## Finding the pressure that gives ZrTaGe2 (Pmm2) a chosen volume per atom

The question for ZrTaGe2 (Pmm2) is at which pressure its volume per atom reaches 16.652 Å³, within 0.050 Å³. We answer it with MS2 calculations in GPAW 26.7.0. Runs exist for 0, 2.5, 5 and 10 GPa and for no other settings, so the question has to be answered on this grid.

Our first run is at 0 GPa. It gives 17.683 Å³. As pressure lowers the volume per atom, and the present value is too high, the search moves towards 2.5 GPa. With this setting we obtain 17.392 Å³. Drawing a straight line through the last two results, we expect the target near 8.9 GPa. We run the closest available setting, 10 GPa, and obtain 16.646 Å³. The result therefore meets the target of 16.652 Å³ within the tolerance, and we end the search.